Looking for the right elastic constant C13 among crystals that contain arsenic

Which of 8 crystals that contain arsenic has an elastic constant C13 of 136 GPa, within 1 GPa? To find out, we calculate the elastic constant C13 with PBEsol in VASP, one candidate at a time.

The volume per atom of every candidate is known from previous calculations. Here they are:

| candidate | volume per atom (Å³) |
|---|---|
| Mg4AsCl5 (P-62m) | 24.884 |
| MgZnAsI (P3m1) | 29.373 |
| CuAsN2 (I-42d) | 11.111 |
| Be2GeSnAs4 (I-4) | 20.803 |
| In5As2P3 (R3m) | 26.503 |
| GaInAsP (R3m) | 24.053 |
| LiAsCl6 (R-3) | 22.122 |
| K4CdAs2 (R-3m) | 37.516 |

The choice is guided by a pattern seen earlier in crystals that contain arsenic. Those whose volume per atom is larger mostly have a lower elastic constant C13.

Our first calculation, for K4CdAs2, gives 8 GPa. Since the value falls short, we look for a smaller volume per atom and choose CuAsN2, with 11.111 Å³. Its result is 136 GPa. That settles it: this crystal is the one we were after.